Sought here is the strain along [001] under uniaxial stress at which CoNiSi4 (P4/mmm) attains a transverse strain of -0.19 %, within 0.04 %, as calculated with PBEsol in VASP. Calculations can only be run at -1, -0.5, +0.5 and +1 %.

With the first setting, -1 %, the value is 0.36 %.

Because a crystal that is stretched in one direction usually shrinks across it, a value that is too high calls for a move toward +0.5 %. The run there gives -0.17 %.

After two runs, the setting +0.5 % gives -0.17 %, which meets the target.